Question: at which biaxial strain in the (100) plane does the strain normal to the plane of GeSnTe2 (C2/m) come to 1.160 %, within 0.200 %? I answer it with PET-MAD-S 1.6 calculations in UPET. I have no settings other than -1.5, -0.75, +0.75 and +1.5 % to work with.

I begin with +0.75 % and get −0.708 %. Current result: too low. Because a crystal that is stretched in a plane usually gets thinner across it, the next setting is −1.5 %. It gives 1.471 %.

The results at −1.5 % and +0.75 % bracket the target. At −0.75 %, between them, I get 0.713 %. There is no setting to report. The target sits between the results for the adjacent settings −1.5 % and −0.75 %, and neither is close enough. Of the two, −1.5 % is closer (1.471 %). On a straight line between them, 1.160 % corresponds to about −1.19 %.